Among 11 crystals that contain caesium, we look for one with a minimum direct gap of 10.952 eV, within 0.300 eV. The minimum direct gap is calculated with TASK using GPAW 26.7.0, for one candidate after another. These calculations start from structures that had been relaxed with PBEsol, not with the method used for the values themselves. The following table lists the candidates together with their mean atomic mass, which is already known.

```
candidate                   mean atomic mass (u)
Cs2NaScF6 (Fm-3m)                           44.8
Cs2TeI6 (Fm-3m)                            128.3
Cs2NaInF6 (Fm-3m)                           51.8
Cs2PtCl6 (Fm-3m)                            74.8
CsF (rock salt)                             76.0
Cs2NaYF6 (Fm-3m)                            49.2
Cs2O (R-3m)                                 93.9
Cs2PtI6 (Fm-3m)                            135.8
CsPbBr3 (cubic perovskite)                 116.0
CsMgF3 (cubic perovskite)                   42.8
CsAu (CsCl type)                           164.9
```

Earlier results for crystals that contain caesium show that those with a higher mean atomic mass mostly have a smaller minimum direct gap, and this guides the choice of candidates.

We begin with Cs2NaYF6. Its minimum direct gap comes out as 10.322 eV. That is too low, so the next candidate should have a lower mean atomic mass: CsMgF3, at 42.8 u. It gives 10.827 eV. CsMgF3 meets the target with 10.827 eV. The search took two runs.